### Determination of the biaxial strain in the (001) plane at which Ag2PbO2 (C2/c) attains a given effective electron mass

The question to be answered is at which biaxial strain in the (001) plane the effective electron mass of Ag2PbO2 (C2/c) reaches 0.618 mₑ, within 0.008 mₑ. It is answered by calculations with PBE in VASP 6.6.1. The settings at which a calculation may be performed are restricted to -1.5, 0, +1.5 and +3 %.

A starting value of 0.579 mₑ is obtained at 0 %. This is too low, and from a single run the direction of the next step cannot be known. A second run is therefore made at +1.5 %, giving 0.622 mₑ. The result agrees with the target within the tolerance, so the search is stopped after two runs. From interpolation between the runs, the setting for exactly 0.618 mₑ is estimated to be about +1.36 %.